This search goes through 11 crystals that contain barium to find one with a formation energy of −2.80 eV/atom within 0.10 eV/atom. Candidates are calculated one by one using SevenNet-0 in SevenNet. Before starting, here is the mean atomic mass of every candidate, taken as known.

```
candidate	structure	mean atomic mass (u)
Ba3P	P6_3/mcm	111
Ba2SrIrO6	Fm-3m	65
BaZrRuPbO6	P4mm	63
BaFe2AsP	I4mm	71
BaSn2PbO6	Pmm2	68
BaGa5	P6/mmm	81
BaSrTi2O6	P4mm	42
Ba4CdHgSn2	R-3m	137
Ba2TiSnO6	Fm-3m	54
BaCdCuPd	F-43m	105
Ba3SiO	Pm-3m	91
```

Earlier results for crystals that contain barium show that those with a higher mean atomic mass mostly have a higher formation energy. We use this to guide the choice.

The search begins with BaFe2AsP. Its formation energy is −0.75 eV/atom. We are above the target. The next crystal, BaSrTi2O6, has a lower mean atomic mass (42 u) and gives −3.16 eV/atom. A straight line through the last two results puts the target at a mean atomic mass of about 46 u. Among the remaining candidates, Ba2TiSnO6 comes nearest (54 u), and it gives −2.69 eV/atom. After three runs, the search ends without a match. Going by the results so far and the rule we used to choose candidates, the crystal we want should have a mean atomic mass between 42 u and 54 u, but none of the untried candidates falls in that range. The closest result was the one for Ba2TiSnO6, at −2.69 eV/atom.